Finding the strain along [110] under uniaxial stress at which ZnTe (zinc blende) has the density we want

The goal is a density of 5.67 g/cm³ for ZnTe (zinc blende), within 0.01 g/cm³. We look for the strain along [110] under uniaxial stress that gives it. The runs use Stillinger-Weber in LAMMPS. There are runs at -4.5, -3, -1.5 and 0 %. Those are the only settings we can use.

Start with 0 %. The value comes out at 5.64 g/cm³. The value came out too low. What we know is that stretching a crystal usually lowers its density. So -3 % is the sensible next step. It gives 5.70 g/cm³.

From a straight line through the last two runs, the target sits at roughly -1.5 %. Running at -1.5 %, the closest option, gives 5.67 g/cm³. That is close enough to the target. The search took three runs.